### Finding the biaxial strain in the (10-10) plane that gives BaTiSi3O9 (P-6c2) the wanted band gap

Using PBEsol in GPAW, I search for the biaxial strain in the (10-10) plane at which the band gap of BaTiSi3O9 (P-6c2) equals 3.310 eV, within 0.004 eV. The settings at which I am able to carry out runs are -1, -0.5, 0, +0.5 and +1 %.

My first run is at 0 %. The result is 3.283 eV. This falls short of the target. To learn which way the value moves, I need a second run, and at +1 % I get 3.228 eV. If I draw a straight line through the last two results, it meets the target near -0.49 %. I run the closest available setting, -0.5 %, and obtain 3.297 eV. From the last two runs, a straight line suggests about -0.78 %. I take -1 %, the nearest available setting, which gives 3.310 eV. This result lies within the tolerance of the target value, so no further run is needed.